For SiC (wurtzite), the minimum direct gap should come to 2.763 eV, within 0.020 eV, and the task is to find the thickness of a hydrogen-capped film with (10-10) faces that does this. Calculations are made with LDA in GPAW 26.7.0. The structures used here come from earlier relaxations with PBE. For reference, the settings that can be run are 5.4, 10.7, 16.1 and 21.4 Å. Values in between cannot be computed directly.

At 10.7 Å the result is 2.958 eV. That is too high. With one run it is not yet clear which way to go, so a second run is made at 5.4 Å. It gives 3.455 eV.

This made things worse, so I switch to the other side and run at 16.1 Å, which gives 2.828 eV. The direction was right, the step too short. At 21.4 Å the value is 2.774 eV. The target of 2.763 eV is now met within the tolerance, so the search ends after four runs.